Which biaxial strain in the (001) plane gives Sc3AlN4 (Cmmm) a mean nearest-neighbour distance of 2.159 Å, within 0.002 Å? Runs with PBEsol in VASP settle the question. Calculations are available only at the following settings: -1.6, -0.8, 0, +0.8 and +1.6 %.

Starting at 0 %, the value comes out as 2.168 Å. The value so far is too high. Since stretching a crystal usually moves its atoms apart, the next run uses -1.6 %, which gives 2.146 Å.

By a linear estimate, the target lies at about -0.65 %. The next run uses the nearest available setting, -0.8 %, and gives 2.159 Å. The result meets the target of 2.159 Å within the tolerance, so no further run is needed. The search took three runs.